Which of the crystals that contain sulfur has the wanted density

The target is a density of 8.75 g/cm³, with a tolerance of 0.10 g/cm³, among 13 crystals that contain sulfur. Each candidate is calculated separately with MACE-MPA-0 in MACE.

For each candidate the mean atomic mass is already available, as listed here.

```
candidate     structure  mean atomic mass (u)
CuAg2AsS4         I-42m                  60.3
Zn4TeSeS2         P-42m                  66.5
TaBiS4             Cmmm                  86.4
MgTiS3               Cm                  33.7
Zn2HgSe2S          Imm2                  86.9
Al2HgS4             I-4                  54.7
MgSO4              Cmcm                  20.1
La2FeSnS6         Fm-3m                  64.5
TiSnS              P3m1                  66.2
Cd6SeS5            P3m1                  76.1
Sn2SeS3            R-3m                  68.8
ReTeS             F-43m                 115.3
Mg2Zn2TeSe2S    P-42_1m                  62.1
```

In earlier results for crystals that contain sulfur, the mean atomic mass and the density mostly rise together. A higher mean atomic mass therefore points to a higher density, and that guides the choice. I started with MgTiS3 and got a density of 2.78 g/cm³. Since the value falls short, a candidate with a higher mean atomic mass comes next. That is ReTeS (115.3 u), which gives 8.75 g/cm³. The search ends with ReTeS, whose value of 8.75 g/cm³ is within tolerance. It took two runs.